# Volume per atom of ZrTa2C3 (C2/m) as a function of biaxial strain in the (001) plane

Goal: find the biaxial strain in the (001) plane at which the volume per atom of ZrTa2C3 (C2/m) reaches 11.47 Å³, within 0.02 Å³. Calculations with PBEsol in VASP are used to answer this. Available settings for the runs: 0, +0.75, +1.5 and +2.25 %, and no others.

Run 1, at +2.25 %, comes out at 11.81 Å³. Result too high at this point. It is known that stretching a crystal usually gives it more volume. Following that, +0.75 % was tried and gave 11.59 Å³. A straight line through the last two runs reaches the target near -0.07 %. The nearest available setting is 0 %, which gives 11.48 Å³. That is within tolerance, so the search stops here.